**The biaxial strain in the (001) plane at which GaBAs2 (P-4m2) reaches a given strain normal to the plane**

The runs below search for the biaxial strain in the (001) plane that gives GaBAs2 (P-4m2) a strain normal to the plane of 0.863 %, allowing 0.200 % either way. They were done with PBE in CP2K. The data set contains runs for -2.4, -1.2, +1.2 and +2.4 %, and for no other settings.

The first run, at +1.2 %, gives -0.778 %. Because a crystal that is stretched in a plane usually gets thinner across it, a value that is too low tells us which side to search next. The next setting is -2.4 %, with a result of 1.475 %. The last two runs define a straight line that meets the target at about -1.4 %. The nearest setting available is -1.2 %, where the calculation gives 0.744 %. This is within the tolerance, and the search ends after three runs.